To find which of 16 crystals of space group Cm reaches a band gap of 1.9 eV (within 0.1 eV), I calculated candidates one after the other using mBJ in VASP 6.6.1. The crystal structures were relaxed with PBE before these calculations.

For guidance I had the mean atomic mass of all candidates already, as in this table.

```
candidate       mean atomic mass (u)
AlGa2InSb2As2                   84.3
MgGeO3                          29.0
GaAlN2                          31.2
AlGaInP3                        50.7
Ga3InN4                         47.5
In3Sb2As                       110.5
AlGaInN3                        42.3
MgSn2Pb2Te2Se3                 116.8
Al2B4P5N                        22.2
Mg2SiSnO6                       29.1
AlGa6Sb2As5                     76.0
AlGa6As5P2                      63.0
AlInSbP                         73.6
VGaSb4O10                       48.0
Al2SbP                          51.7
Al2Ga2SiO8                      26.9
```

For crystals of space group Cm, previous results suggest that the mean atomic mass and the band gap mostly move in opposite directions. Candidates with a higher mean atomic mass should therefore have a smaller band gap, and I chose on that basis. The first candidate was AlGa6Sb2As5, and its band gap came out as 0.8 eV. Since the result was too low, I moved to a crystal with a lower mean atomic mass, Al2SbP (51.7 u), and got 1.5 eV. Drawing a straight line through the last two points suggests a mean atomic mass of roughly 37.8 u. The closest remaining candidate is AlGaInN3, at 42.3 u, which gave 2.3 eV. Going by a straight line through the last two results, a mean atomic mass of about 47.0 u should hit the target. That made Ga3InN4, with 47.5 u, the next choice, and it gave 2.0 eV. That puts it within the tolerance, so I stopped the search with this crystal.